At which biaxial strain in the (100) plane does the strain normal to the plane of PtS (P4_2/mmc) reach -1.40 %, within 0.30 %? Calculations with rev-vdW-DF2 in CP2K answer this. The data set covers -3, -1.5, +1.5 and +3 % and no other settings.

Run 1 is at -1.5 %. The result is 1.39 %. Because a crystal that is stretched in a plane usually gets thinner across it, a value that is too high calls for a move to +1.5 %. The run with +1.5 % gives -1.35 %. This is close enough to -1.40 %. The search is complete.